Which of these 15 crystals of space group P3m1 has a volume per atom of 9.470 Å³, within 0.800 Å³? Each candidate is calculated in turn, with SCAN in GPAW 26.7.0. Known beforehand: the mean atomic mass of every candidate.

```
candidate   mean atomic mass (u)
Ca2Zn2SeS3                  48.3
GaAlAs2                     61.6
LiAlO2                      16.5
B2AsP                       31.9
GaBN2                       27.1
Si3Sn                       50.7
ZnCdTe2                    108.2
AlBN2                       16.5
VGe2B                       51.8
AlInSbAs                    84.6
InBN2                       38.4
Al2SbAs                     62.7
AlGaIn2N4                   47.8
Zn2Be2SeS3                  40.5
Si3C                        24.1
```

Among crystals of space group P3m1, earlier results link the two properties. When the mean atomic mass is higher, the volume per atom is mostly larger. The choice follows this. Start with AlGaIn2N4. Result: 13.192 Å³. Too high. Next comes a crystal with a lower mean atomic mass, B2AsP (31.9 u). Result: 12.605 Å³. The result is above the target. So the next pick is Si3C, with a lower mean atomic mass of 24.1 u. It gives 14.722 Å³. With Si3C the result got worse, not better. So the mean atomic mass is not the whole story. The search continues. Since the result is too high, the next candidate has a lower mean atomic mass. This is LiAlO2, with 16.5 u. Its result: 9.983 Å³. The result is within the tolerance. The search ends with this crystal.